Using UPET with PET-OMat-S, candidates among 9 crystals that contain tantalum are calculated one by one until one has a bulk modulus of 292.3 GPa, within 4.0 GPa. Earlier calculations give the formation energy of each candidate:

```
candidate  structure  formation energy (eV/atom)
TaNbCr2C2       P3m1                       -0.25
Ta3NbPt2      Pmc2_1                       -0.33
Ta2VN3        Pmn2_1                       -1.19
TiTa2Ru3      P4/mmm                       -0.45
Zr2TaN3       I4/mmm                       -1.51
HfTaVC2          R3m                       -0.59
TiTaAl6         C2/m                       -0.36
HfTa3C4         Pmmm                       -0.75
TaNb2Co3          Cm                       -0.01
```

For crystals that contain tantalum, earlier results link a higher formation energy with a lower bulk modulus in most cases. Candidates are picked with this in mind.

The first calculation, for TaNbCr2C2, gives 226.0 GPa. The result is below target. Next comes HfTa3C4, whose formation energy is lower at -0.75 eV/atom, and it gives 290.6 GPa. Match found. The search ends with this crystal.